Aim: find the biaxial strain in the (010) plane at which MgZnO2 (Pmmn) has a density of 5.14 g/cm³, within 0.01 g/cm³. Method: PET-OMat-S, run in UPET. The choice is restricted to -2, -1, 0, +1 and +2 %.

Starting at 0 %, the value comes out at 5.09 g/cm³.

So far the result is too low. It is known that stretching a crystal usually lowers its density. The search therefore moves to −1 %, which gives 5.14 g/cm³.

That meets the target of 5.14 g/cm³ within the tolerance, so no further runs are needed.